The aim of this part of the work was to locate the biaxial strain in the (100) plane for which the volume per atom of BaMn2As2 (I4/mmm) equals 20.8 Å³ within a tolerance of 0.1 Å³. The calculations were carried out with MACE-MPA-0 in MACE. Since runs are possible only at -2, -1, 0, +1 and +2 %, the answer is restricted to these values.

The search started from 0 %, which gives a value of 20.5 Å³.

It is known that stretching a crystal usually gives it more volume. As the current result was too low, this pointed to +1 % as the next setting, and the run there gave 20.8 Å³. The result is thus within the tolerance, and the search concluded after two runs in total.